Which biaxial strain in the (0001) plane gives HgSe (P3_221) a minimum direct gap of 1.278 eV, to within 0.007 eV? We find out by calculating with G0W0@PBE in ABINIT 10.8.3. Before these calculations, we relax the crystal structures with a different method, PBE+D3(BJ). The settings we can actually compute are 0, +0.75, +1.5 and +2.25 %, and that is the full list.

The first run, at +0.75 %, gives 1.233 eV. That is too low, and one run doesn't tell us which way to go, so we try +1.5 % next, which gives 1.282 eV. We now hit 1.278 eV within the tolerance, which finishes the search after two runs.